We search 11 single layers for an electron affinity of 3.564 eV within 0.060 eV, computing one candidate at a time with rSCAN in GPAW. A separate rev-vdW-DF2 relaxation fixed the crystal structures before this step.

Previous calculations supply the band gap of all candidates, listed below.

<table>
<tr><th>candidate</th><th>band gap (eV)</th></tr>
<tr><td>Ge6Sn2Se5S3</td><td>1.263</td></tr>
<tr><td>WMoTe4</td><td>1.188</td></tr>
<tr><td>BP</td><td>1.063</td></tr>
<tr><td>GeS</td><td>1.981</td></tr>
<tr><td>GeC</td><td>2.313</td></tr>
<tr><td>MoTe2</td><td>1.165</td></tr>
<tr><td>Ge2PBr</td><td>1.425</td></tr>
<tr><td>WSe2</td><td>1.729</td></tr>
<tr><td>PbI2</td><td>2.936</td></tr>
<tr><td>WTe2</td><td>1.225</td></tr>
<tr><td>BN</td><td>5.234</td></tr>
</table>

Among single layers, those with a larger band gap mostly have a smaller electron affinity in earlier results, and this guides our choice.

BN comes first, with an electron affinity of 0.887 eV.

Too low, so you choose WSe2, whose band gap is smaller at 1.729 eV. The calculation gives 3.604 eV.

That matches the target of 3.564 eV, and the search ends after two runs.